The question is at which biaxial strain in the (0001) plane the density of FeCo6 (R-3m) comes to 8.89 g/cm³, within 0.02 g/cm³. It is settled by PET-OMat-S calculations run in UPET 0.3.1. Runs are possible only at -0.75, 0, +0.75 and +1.5 %.

First run at 0 % gives 8.83 g/cm³. Next run: −0.75 %, chosen because the value is too low and stretching a crystal usually lowers its density. It gives 8.94 g/cm³. Neither −0.75 % nor 0 % is within the tolerance, although 8.89 g/cm³ falls between their results and no available setting lies between them. Best: −0.75 %, 8.94 g/cm³. Interpolating linearly gives about −0.41 %.